Searching among crystals of two elements for a given density

The task is to find, among 16 crystals of two elements, a crystal whose density is 3.197 g/cm³, with a tolerance of 0.400 g/cm³. Each candidate is calculated in turn using PET-OMat-S in UPET.

The candidates, with their known mean atomic mass, are listed in the following table.

```
candidate    structure  mean atomic mass (u)
IrRu2           I4/mcm                 131.5
Mn3Ga       Cu3Au type                  58.6
BaPd5           P6/mmm                 111.6
GaNi         CsCl type                  64.2
Al3Cu2           P-3m1                  41.6
Nb2C              R-3m                  65.9
ZrOs         CsCl type                 140.7
ScGe              Cmcm                  58.8
MgPb3            P-6m2                 161.5
ScZn         CsCl type                  55.2
CO2             C222_1                  14.7
InSb          wurtzite                 118.3
NbP             I4_1md                  61.9
GdRu2      cubic Laves                 119.8
Zn3Bi           I4/mmm                 101.3
Li2Al             Cmcm                  13.6
```

Earlier results for crystals of two elements show that those with a higher mean atomic mass mostly have a higher density. This guides the choice of the next candidate. The first candidate is MgPb3, whose density comes out as 8.969 g/cm³. As the result lies above the target, the next choice is Zn3Bi, with a lower mean atomic mass of 101.3 u. It gives 8.035 g/cm³. That is too high, so the next candidate is a crystal with a lower mean atomic mass: Al3Cu2, whose mean atomic mass is 41.6 u. It gives 4.644 g/cm³. From the last two results, a straight line suggests a mean atomic mass of about 16.1 u. The remaining candidate closest to this is CO2 (14.7 u), giving 2.990 g/cm³. This crystal is therefore the one we were looking for, and no further candidates need checking.